Using rev-vdW-DF2 in VASP, the biaxial strain in the (001) plane was adjusted from run to run to bring the mean nearest-neighbour distance of MgSn5O6 (P4mm) to 2.191 Å, within 0.002 Å. The available settings are limited to -2, -1, 0, +1 and +2 %.

A first calculation at 0 % returns 2.178 Å. It is known that stretching a crystal usually moves its atoms apart. As the value at this point was too low, +2 % was chosen next and returned 2.201 Å. A straight line through the last two runs reaches the target at about +1.1 %. The nearest available setting is +1 %, which gives 2.190 Å. The value is accepted, being within the tolerance, and the search ends.